At which biaxial strain in the (001) plane does the in-plane stress of Cd5Se2S3 (Cm) reach -1.90 GPa, within 0.20 GPa? Calculations with PBE in the unnamed code answer this. Values are available at -3, -1.5, +1.5 and +3 %. Other settings have no entries.

We start at +1.5 %. This gives 0.87 GPa. The current value is too high. The next setting is -3 %, because more stretching needs more tensile stress. The result is -1.85 GPa. That is within the tolerance. In total the search took two runs.